At which thickness of a film with (11-20) faces does the ionisation energy of Li2HCl (R-3m) reach 5.362 eV, within 0.020 eV? Calculations with r2SCAN in the unnamed code answer this. Runs are possible only at 5, 8.3, 11.6 and 15 Å.

At 15 Å, the first run gives 5.763 eV.

The first value was too high, and it came from an end setting. Only one direction is open. The next run uses 8.3 Å and gives 5.535 eV.

Right direction, not far enough. We continue to 5 Å and get 5.348 eV.

This is within the tolerance of the target value. We stop here after three runs.